Calculations with PBE in GPAW 26.7.0 are used to find the thickness of a film with (110) faces at which the band gap of NaCl (rock salt) comes to 4.248 eV, allowing a deviation of 0.020 eV. The available settings are restricted to 6, 10.1, 14.1 and 18.1 Å, and no intermediate values can be computed.

At 6 Å, the starting point, the result is 4.022 eV. The next run uses 14.1 Å and gives 4.311 eV. It was chosen because the first run, at a setting at one end of the range, had given a value that was too low, which left only settings on one side.

As 6 Å and 14.1 Å give results on opposite sides of the target, the next run is placed between them, at 10.1 Å. Its result is 4.252 eV. It agrees with the target of 4.248 eV within the tolerance, which concludes the search.